Aim: find the pressure at which Ca (fcc) has a Fermi velocity of 3.3 ×10⁵ m/s, within 0.1 ×10⁵ m/s, using PBEsol in VASP 6.6.1. Calculations can be done at 0, 1.5, 3 and 6 GPa and at no other settings.

The search starts at 0 GPa, which gives 3.6 ×10⁵ m/s. Because the first run already sits at the end of the available range and its result is too high, the search continues on the one remaining side with 1.5 GPa, which yields 3.3 ×10⁵ m/s. The result is within tolerance, which ends the search after two runs.